Our task is to find, among 9 crystals of space group P-4m2, a crystal with a Debye temperature of 279.88 K, within 10.00 K. Each candidate gets its own PBE calculation in VASP 6.6.1. We already know the mean atomic mass of every candidate, so we list it here:

| candidate | mean atomic mass (u) |
|---|---|
| Al2PN | 24.7 |
| GaBAs2 | 57.6 |
| TaSiC2 | 58.3 |
| Ge2SnPb | 117.8 |
| ZnBeS2 | 34.6 |
| AlGaIn2P4 | 56.3 |
| Si2GeSn | 61.9 |
| TiSiC2 | 25.0 |
| ZrTiPd2Sn2 | 98.2 |

We lean on a trend from earlier results. In crystals of space group P-4m2, the ones with a higher mean atomic mass mostly show a lower Debye temperature, and that tells us where to look.

1. We start with TiSiC2, and its Debye temperature comes out at 616.79 K.
2. That is too high, so we pick a crystal with a higher mean atomic mass: ZrTiPd2Sn2, at 98.2 u, which gives 310.06 K.
3. Since we're above the target, we try Ge2SnPb, with its higher mean atomic mass of 117.8 u. It gives 196.95 K.

Look at what the three runs give us. Together with the search rule, they say the crystal we want has a mean atomic mass between 98.2 u and 117.8 u, with 279.88 K as the aim. No candidate we have not tried yet lands in that range, so the search stops here. The nearest value belongs to ZrTiPd2Sn2, at 310.06 K.